Question: which of 14 films that contain arsenic has an electron affinity of 3.822 eV, within 0.040 eV? We calculate the electron affinity with HSEsol in VASP 6.6.1, one candidate at a time. The crystal structures were relaxed beforehand with PBE, a different method from the one used here.

The table lists the band gap of every candidate, taken from earlier calculations.

```
candidate           crystal structure                    film  band gap (eV)
Al3As2P(11-20)                   P3m1                   4.0 Å          2.757
AlGa2As3(100)                   I-4m2                   8.1 Å          1.754
Cd2Si2BiAs3(11-20)                  –  8 Å, Bi at the surface          0.684
AlAs(110)                 zinc blende                   6.1 Å          0.900
Al2InAs3(010)                    Imm2                  18.7 Å          1.455
AlGaSbAs(11-20)                  P3m1                   6.3 Å          1.000
GaInAs2(11-20)                    R3m                   6.3 Å          0.937
GaInSbAs(100)                    Pmm2                  10.9 Å          1.017
Al2SbAs(100)                    P-4m2                  14.8 Å          1.145
AlIn2As2P(11-20)                 P3m1                   8.4 Å          1.857
Ga4InAs5(100)                    Imm2                   4.1 Å          2.206
Ga2SbAs(11-20)                   P3m1                   8.4 Å          1.630
Al2GaSbAs2(11-20)                P3m1                   8.4 Å          1.530
Al5AsP4(11-20)                    R3m                   7.9 Å          1.993
```

In earlier results for films that contain arsenic, band gap and electron affinity mostly move in opposite directions: a larger band gap, a smaller electron affinity. That tells us where to look.

The first crystal calculated is Al2GaSbAs2(11-20). Result: 3.976 eV. Too high. So next a crystal with a larger band gap: AlGa2As3(100), whose band gap is 1.754 eV. It gives 3.842 eV. That fits, so the search stops with this crystal after two runs.